The target is a Poisson's ratio of 0.304 for RbBr (rock salt), to within 0.001. Runs with PBEsol in Quantum ESPRESSO at different values of the share of Rb replaced by Cs are used to locate it. The available settings for this search are 0, 25, 50, 75 and 100 %, so the answer has to be taken from these alone.

We begin at 25 %, which yields 0.292.
The value is below the target. Since one run alone does not indicate the direction, we try 50 %, which gives 0.297.
From a straight line through the latest two values, the target falls at roughly 85 %. Running the nearest setting, 75 %, gives 0.300.
Going further in the same direction, to 100 %, gives 0.304.
This is within the tolerance of the target, so the search ends here.